Candidates come from a set of 11 crystals of space group P-4, and PET-MAD-S 1.6 calculations in UPET 0.3.1 give the volume per atom of each in turn until one reaches 12.22 Å³, within 0.60 Å³.

The following table gives the mean atomic mass of the candidates, known before the search.

| candidate | mean atomic mass (u) |
|---|---|
| Na3LiGa4S8 | 38.2 |
| GaCuSeS | 61.1 |
| Sc4AlGa3N8 | 33.0 |
| TlCuSeS | 94.7 |
| InCuSeS | 72.3 |
| Ta3VO10 | 53.8 |
| AlCuSeS | 50.4 |
| CdPbAsP | 106.4 |
| ZnSnSbAs | 95.2 |
| In2CuAgSe2S2 | 77.9 |
| AlGa3As4N8 | 40.5 |

The search draws on earlier results for crystals of space group P-4, which show that a higher mean atomic mass mostly comes with a larger volume per atom. First, we calculate AlCuSeS and obtain 19.92 Å³. Since the value is too high, the next choice is Sc4AlGa3N8, with a lower mean atomic mass of 33.0 u. The calculation returns 12.72 Å³. This crystal is the one the search looks for, so the search ends here.